# The volume per atom of crystals that contain lithium: finding a match to a target

Among 12 crystals that contain lithium, one with a volume per atom of 23.2 Å³, within 0.6 Å³, is sought. Candidates are calculated one at a time with PET-OMat-S in UPET. The table lists the known mean atomic mass of every candidate.

```
candidate           mean atomic mass (u)
Li4MnCo3O8 (P2/m)                     24
Li2MgSiS4 (Pmn2_1)                    24
CaLiGa (P-6m2)                        39
Li3SeS2 (P4/mmm)                      27
LiCdAu6 (P4/mmm)                     163
LiH2IO (Cmcm)                         30
BaLiTiH6 (F-43m)                      22
LiC6 (P6/mmm)                         11
LiGaO2 (R-3m)                         27
LiSbSe2 (Pmmn)                        72
Li2Cu2MoS4 (I-42m)                    41
LiH (rock salt)                        4
```

In earlier results for crystals that contain lithium, mean atomic mass and volume per atom mostly rise together, a higher mean atomic mass coming with a larger volume per atom. The next candidate is chosen accordingly. Calculated first, Li2Cu2MoS4 gives 18.3 Å³. That is too low, so a crystal with a higher mean atomic mass comes next: LiSbSe2, with 72 u. It gives 23.6 Å³. The search therefore ends here with the crystal sought.